Task: among 12 crystals of space group I-42d that contain arsenic, find one with a lattice parameter c of 11.2350 Å to within 0.1000 Å. Candidates are calculated one after another with HSE06 in VASP.

Known mean atomic mass values for the candidates:

```json
[
  {"candidate": "MgSiAs2", "mean atomic mass (u)": 50.56},
  {"candidate": "CaSiAs2", "mean atomic mass (u)": 54.50},
  {"candidate": "CdGeAs2", "mean atomic mass (u)": 83.72},
  {"candidate": "SrSiAs2", "mean atomic mass (u)": 66.39},
  {"candidate": "MgSnAs2", "mean atomic mass (u)": 73.21},
  {"candidate": "ZnSiAs2", "mean atomic mass (u)": 60.83},
  {"candidate": "CdSiAs2", "mean atomic mass (u)": 72.58},
  {"candidate": "ZnSnAs2", "mean atomic mass (u)": 83.48},
  {"candidate": "MgGeAs2", "mean atomic mass (u)": 61.69},
  {"candidate": "CuAsN2", "mean atomic mass (u)": 41.62},
  {"candidate": "BeGeAs2", "mean atomic mass (u)": 57.87},
  {"candidate": "ZnGeAs2", "mean atomic mass (u)": 71.96}
]
```

For crystals of space group I-42d that contain arsenic, past results show mean atomic mass and lattice parameter c mostly rising together: a higher mean atomic mass, a larger lattice parameter c. That steers the search. Starting with BeGeAs2: 10.8269 Å. Below target. Next is MgGeAs2, with a higher mean atomic mass (61.69 u). Result: 11.1060 Å. That falls short. Trying a higher mean atomic mass with SrSiAs2 (66.39 u) gives 8.0956 Å. Not what the rule of thumb predicted: SrSiAs2 is further off. Mean atomic mass isn't everything here. On to the next. Since the value is too low, we turn to CdGeAs2, with a higher mean atomic mass of 83.72 u. The result is 11.3167 Å. That settles it: this is the crystal we were looking for.